**The band gap of crystals of space group Amm2 that contain oxygen: finding a match to a target**

Which of 12 crystals of space group Amm2 that contain oxygen has a band gap of 2.057 eV, within 0.060 eV? The band gap is calculated with PBE in GPAW, one candidate at a time. Relaxation of the structures was done separately, with r2SCAN.

The candidates and their known mean atomic mass are as follows:

| candidate | mean atomic mass (u) |
|---|---|
| Ba3ZrTi2O9 | 49.5 |
| Ba2SrTi3O9 | 43.3 |
| Ba3SrZr2O8 | 57.9 |
| KScSn2O6 | 41.7 |
| SrHf2SnO6 | 65.9 |
| SrTi3Pb2O9 | 52.6 |
| BaZr2PbO6 | 62.3 |
| HfTiSn2O6 | 56.0 |
| KScTi2O6 | 27.6 |
| Ba3SrSn2O8 | 61.8 |
| ZrHfGe2O6 | 51.1 |
| SrCaTi2O6 | 31.9 |

For crystals of space group Amm2 that contain oxygen, earlier results link a higher mean atomic mass to a larger band gap in most cases, which guides the choice of candidate.

For Ba3SrSn2O8, the first candidate, the band gap is 2.807 eV. The value is too high, so Ba3ZrTi2O9 is tried next for its lower mean atomic mass of 49.5 u. It gives 2.602 eV. This is above the target. A candidate with a lower mean atomic mass should help, and KScSn2O6 has one, at 41.7 u. Its result is 1.155 eV. A linear estimate from the last two results points to a mean atomic mass of about 46.6 u. The nearest remaining candidate is Ba2SrTi3O9, at 43.3 u, which gives 2.069 eV. This crystal is the one looked for, found after four runs.